# Search over biaxial strain in the (0001) plane for a chosen band gap in ZnBeTeSe (P3m1)

The question is which biaxial strain in the (0001) plane gives ZnBeTeSe (P3m1) a band gap of 1.287 eV, within 0.007 eV. It is answered by calculations with PBEsol, carried out in GPAW 26.7.0 with local orbitals. Calculations are available only at the following settings: -1.5, -0.75, 0, +0.75 and +1.5 %.

A first calculation at +0.75 % gives 1.335 eV. This is too high, and one run does not show which way to move, so a second run is made at 0 %. It gives 1.375 eV.

A linear estimate from the last two runs puts the target at about +1.65 %. The closest setting available is +1.5 %, and it gives 1.288 eV. This value is acceptable, being within the tolerance, and the search concludes with three runs in all.

The following table gives each of these runs in turn, in the order in which they were carried out.

| strain (%) | band gap (eV) |
|---|---|
| 0.75 | 1.335 |
| 0 | 1.375 |
| 1.5 | 1.288 |